Finding the biaxial strain in the (001) plane at which KLaSn2O6 (P4/mmm) reaches a target band gap

For KLaSn2O6 (P4/mmm), the aim is to find the biaxial strain in the (001) plane at which the band gap comes to 1.07 eV, within 0.01 eV, using PBE calculations in VASP. Within this work, runs are possible at 0, +0.5, +1 and +1.5 % and at no other settings.

With 0 % as the first setting, the result is 1.14 eV.

A value that is too high at an end of the range leaves just one direction to go. So the search moves to +0.5 %. This run gives 1.06 eV.

Since this result is close enough to the target of 1.07 eV, the search ends.